HfTiCN (P4/mmm): reaching a target Fermi velocity by varying the strain along [001] under uniaxial stress

For HfTiCN (P4/mmm), we look for the strain along [001] under uniaxial stress that brings the Fermi velocity to 6.48 ×10⁵ m/s, allowing a tolerance of 0.01 ×10⁵ m/s. Each run is a PBEsol calculation in the unnamed plane-wave code. Only the following settings can be computed: -1.6, -0.8, 0, +0.8 and +1.6 %.

A first run at 0 % gives a value of 6.54 ×10⁵ m/s. The value is above the target. With only one run we cannot yet tell the direction, so we try +1.6 % next, which gives 6.42 ×10⁵ m/s. By a linear estimate through the last two runs, the target lies near +0.80 %. The run at +0.8 %, the nearest available setting, gives 6.48 ×10⁵ m/s. Since this falls within the tolerance, the search ends after three runs.